# Search over shear strain between [010] and [100] for the mean nearest-neighbour distance of NbW3Te4Se4 (Pm)

Calculations with PBE+D3(BJ) in VASP were used to find the shear strain between [010] and [100] at which the mean nearest-neighbour distance of NbW3Te4Se4 (Pm) came to 2.6126 Å, to within 0.0004 Å. Runs were available for 0, +1.5, +3 and +4.5 %, and only for these.

The first run, at 0 %, gave 2.6135 Å.
With the first run at the end of the range and its value too high, only one direction was left to search. The run at +3 % followed and returned 2.6070 Å.
At +1.5 %, between 0 % and +3 %, where the target had been bracketed, the result was 2.6113 Å.
Between the neighbouring settings 0 % and +1.5 %, the results bracketed the target of 2.6126 Å, yet neither lay within the tolerance. The nearer of the two was 0 %, at 2.6135 Å. Interpolating in a straight line gave about +0.6 % for the target.